Target: a volume per atom of 15.28 Å³ for MgS (rock salt), to within 0.10 Å³, by varying the pressure. Calculations were done with revTPSS in VASP. We can carry out calculations at 0, 5, 10 and 15 GPa, and at no other settings.

Starting at 0 GPa, we obtain 17.70 Å³. The value so far is too high. Since pressure lowers the volume per atom, the next run uses 5 GPa, which gives 16.71 Å³.

A straight line through the last two runs reaches the target at about 12.2 GPa. The nearest available setting is 10 GPa, which gives 15.94 Å³. Drawing a straight line through the last two results suggests about 14.3 GPa. The nearest setting we can use is 15 GPa, giving 15.31 Å³. That is within the tolerance of the target, so the search stops here.